We sought the share of Ni replaced by Ir at which the volume per atom of Ni2SiGe (Pmm2) reaches 13.087 Å³ within 0.080 Å³, using SevenNet-0 calculations in SevenNet. Calculations are available only at the following settings: 25, 50, 75 and 100 %.

The first setting, 75 %, gives a value of 14.290 Å³. The result is too high. Because one run does not reveal the trend, a further calculation at 100 % was carried out, giving 14.653 Å³. The last step went in the wrong direction, so the next run was made on the other side, at 50 %. It gives 13.750 Å³. From a linear estimate based on the last two runs, the target should be reached near 13 %. The run at 25 %, the nearest available setting, gives 13.110 Å³. The tolerance is thus satisfied, and the search terminates after four runs.